For CrC (WC type), the goal is a Fermi velocity of 3.819 ×10⁵ m/s within 0.020 ×10⁵ m/s, and the biaxial strain in the (0001) plane that gives it is sought through PBE calculations in CP2K. Only the settings -3, -2, -1 and 0 % were available for the runs.

Starting at 0 %, the calculation gives 3.539 ×10⁵ m/s. With the first setting already at the limit of the range and its result too low, every remaining candidate lies on one side. Next in line is −1 %, with a result of 3.677 ×10⁵ m/s. Linear estimation from the last two runs gives about −2.0 %. At −2 %, the closest setting available, the result is 3.811 ×10⁵ m/s. With this value inside the tolerance, the search stops after three runs.